**Matching a wanted substitution energy among phosphorus-doped crystals**

Which of 11 phosphorus-doped crystals has a substitution energy of 0.779 eV, within 0.100 eV? We calculate the substitution energy for one candidate at a time, with PBE in VASP.

Past calculations have worked out the change in volume per atom for each of these crystals. The table below collects them.

\begin{tabular}{lrrr}
\hline
candidate & crystal structure & defect & change in volume (\%) \\
\hline
LiO & P6\_3/mmc & P-doped, cell of 32 atoms & 7.8 \\
Hg2SeS & P3m1 & P-doped, cell of 36 atoms & -1.0 \\
BaMgSe2 & R-3m & P-doped, cell of 28 atoms & -0.4 \\
Si & diamond & P-doped, cell of 32 atoms & -0.9 \\
Ga5InN6 & R3 & P-doped, cell of 24 atoms & 5.1 \\
Ta2NbN3 & P-6m2 & P-doped, cell of 24 atoms & 4.0 \\
ZrHfAs2 & P-6m2 & P-doped, cell of 32 atoms & -0.5 \\
TiN & rock salt & P-doped, cell of 32 atoms & 3.9 \\
ZnCdO2 & R3m & P-doped, cell of 28 atoms & 3.3 \\
MoSn3S8 & R-3m & P-doped, cell of 24 atoms & 0.1 \\
SiC & R-3m & P-doped, cell of 28 atoms & -1.2 \\
\hline
\end{tabular}

Among phosphorus-doped crystals, a larger change in volume per atom mostly goes with a higher substitution energy, according to earlier results. The search uses this to pick the next candidate.

The search begins with P-doped BaMgSe2. The calculation gives 2.651 eV. Too high. P-doped SiC has a smaller change in volume per atom, namely −1.2 %, so it comes next. It gives 0.844 eV. That matches the target of 0.779 eV. The search ends here, after two runs.